Aim: find the strain along [100] under uniaxial stress at which the band gap of HfPtS4 (P2/m) reaches 0.725 eV, within 0.004 eV. Calculations with PBE in CP2K 2026.2 answer this. Before these calculations, the structures had been relaxed with PBE+D3(BJ). Runs are possible only at -2, -1, 0, +1 and +2 %.

Start at 0 %. The run gives 0.697 eV. The result lies below the target. A second run at +1 % is needed to find the direction. It gives 0.715 eV. From the last two runs, a straight line puts the target at about +1.6 %. At +2 %, the closest setting, the run gives 0.725 eV. This is close enough. The search stops.